At which biaxial strain in the (010) plane does the volume per atom of Al2Ga4SbP5 (Cm) reach 21.69 Å³, within 0.04 Å³? Calculations with MACE-MPA-0 in MACE 0.3.16 are used to answer this. Calculations are available at -1.6, -0.8, 0, +0.8 and +1.6 % and at no other settings.

Starting at 0 % gives a value of 22.13 Å³.

With the current result too high, the next step follows from the fact that stretching a crystal usually gives it more volume. That step is -1.6 %, and its value is 21.70 Å³.

With this result inside the tolerance, the search stops here, having taken two runs.